Our task concerns Li2AuSn (F-43m). We look for the pressure at which its Fermi velocity is 10.842 ×10⁵ m/s, within 0.020 ×10⁵ m/s. The calculations use PBEsol and run in FLEUR. Keep in mind that only a few settings are available. They are 0, 1.5, 3, 4.5 and 6 GPa.

Let us start with 0 GPa. The result is 10.585 ×10⁵ m/s. A result that is too low at the outermost setting leaves only one direction open. The subsequent run therefore used 3 GPa, for which the value was 10.833 ×10⁵ m/s. We are done. The run at 3 GPa gives 10.833 ×10⁵ m/s, close enough to 10.842 ×10⁵ m/s. In total we needed two runs.